I wanted to find the biaxial strain in the (10-10) plane at which ZnCd3SeS3 (R3m) has a minimum direct gap of 0.94 eV (tolerance 0.01 eV), so I ran VASP with PBEsol at several settings. I can't choose the setting freely. The runs can be done at 0, +0.8, +1.6 and +2.4 % and at no other values.

My first run, at +1.6 %, gave 0.88 eV.
This was too low. To see which way the value moves, I ran +0.8 % as well and got 0.94 eV.
This is close enough to 0.94 eV, and the search ended with that run.